### CuBSe2 (I-42d): the biaxial strain in the (100) plane needed for a wanted refractive index at 193 nm

At which biaxial strain in the (100) plane does the refractive index at 193 nm of CuBSe2 (I-42d) reach 2.15, within 0.01? I answer this with HSE06 calculations in VASP. I can run calculations only at the following settings: -0.5, 0, +0.5 and +1 %.

My first run is at 0 %. It gives 2.10. The value is below the target. To find the direction, I run a second point at +0.5 %, which gives 2.08. Since the last step went the wrong way, the next run is at -0.5 %. The result is 2.15. This result lies within the tolerance of the target, and I stop after three runs.